### Screening crystals that contain arsenic for a target Young's modulus

The question was which of these 10 crystals that contain arsenic has a Young's modulus of 222.67 GPa, give or take 6.00 GPa. I ran the candidates one by one with PET-OMat-S in UPET. Here is the mean nearest-neighbour distance of each candidate from earlier calculations.

| candidate | structure | mean nearest-neighbour distance (Å) |
|---|---|---|
| AlGa2InAs2N2 | P3m1 | 2.1734 |
| Al4AsP3 | Cm | 2.3948 |
| Al2SbAs | P4/mmm | 2.7723 |
| TaMn6Al3As3 | P-6m2 | 2.5409 |
| Al2In3SbAs4 | Cm | 2.5816 |
| AlGa5As3P3 | Cm | 2.4095 |
| B2SbAs | P-4m2 | 2.1624 |
| Ga2InAsP2 | Cc | 2.4396 |
| Al2InSbAs2 | Imm2 | 2.5692 |
| Al3As2P | Cc | 2.4193 |

Among crystals that contain arsenic, a larger mean nearest-neighbour distance mostly goes with a lower Young's modulus. That guides the choice here.

The first candidate was Al2In3SbAs4. Its Young's modulus came out at 71.32 GPa. That falls short. A crystal with a smaller mean nearest-neighbour distance should help, so I ran AlGa2InAs2N2, whose mean nearest-neighbour distance is 2.1734 Å. It gave 80.29 GPa. The result was below the target. So I went to a smaller mean nearest-neighbour distance and chose B2SbAs (2.1624 Å). That gave 216.69 GPa. That matches 222.67 GPa within the tolerance. This is the one. It took three runs.